## Search over strain along [0001] under uniaxial stress for a target minimum direct gap in Ga3AlN4 (P3m1)

At which strain along [0001] under uniaxial stress does the minimum direct gap of Ga3AlN4 (P3m1) come to 2.938 eV, within 0.010 eV? Calculations with LAK in VASP are used to answer this. Only the settings -1.6, 0, +0.8 and +1.6 % were available for the runs.

At 0 %, the first run yields 3.006 eV. A second run at +0.8 % is needed, because the value is too high and one point alone does not show the direction. It gives 2.931 eV. This is within the tolerance, and the search ends after two runs. By interpolating between the runs, the setting that gives exactly 2.938 eV comes to about +0.725 %.